This section looks for the biaxial strain in the (001) plane at which the mean nearest-neighbour distance of TiPtSi2 (P2_1/m) is 2.466 Å, within 0.001 Å. All runs use PBEsol in Quantum ESPRESSO. The accessible settings are limited to 0, +0.75, +1.5 and +2.25 %, and no intermediate values can be run.

The search starts at 0 %, which gives 2.461 Å. So far the result is too low, and stretching a crystal usually moves its atoms apart. This points to +1.5 % as the next setting, which yields 2.472 Å. Next, a linear estimate through the last two runs gives about +0.68 %, so the run is made at +0.75 %, the nearest available. It gives 2.466 Å. This is within the tolerance of the target, and the search ends.